Using UPET 0.3.1 with PET-OMAD-S, the volume per atom is calculated for candidates from 9 crystals of space group P-4m2 that contain arsenic, one at a time, until one reaches 22.57 Å³ within 0.20 Å³.

For each candidate, the mean atomic mass is available in advance, as follows.

\begin{tabular}{lr}
\hline
candidate & mean atomic mass (u) \\
\hline
LiIn3As2Se2 & 82.40 \\
In4AsP3 & 78.39 \\
In4Sb3As & 112.44 \\
Al4AsP3 & 34.47 \\
CdGeAs2 & 83.72 \\
GaSbAs2 & 85.33 \\
Ga4AsP3 & 55.84 \\
Na2MgZnAs2 & 47.58 \\
Al2Ga2As3P & 56.14 \\
\hline
\end{tabular}

Earlier results for crystals of space group P-4m2 that contain arsenic show that those with a higher mean atomic mass mostly have a larger volume per atom, and this guides the choice of candidates. First to be calculated is GaSbAs2, with a volume per atom of 27.08 Å³. With the value above the target, a candidate with a lower mean atomic mass is needed, and Al2Ga2As3P (56.14 u) gives 22.16 Å³. With the value below the target, a candidate with a higher mean atomic mass is needed, and In4AsP3 (78.39 u) gives 26.09 Å³. The search ends without a match. Judging by the results so far and the rule used to guide the search, the sought crystal should have a mean atomic mass between 56.14 u and 78.39 u, yet none of the untried candidates falls within that range. The closest result was that of Al2Ga2As3P, at 22.16 Å³.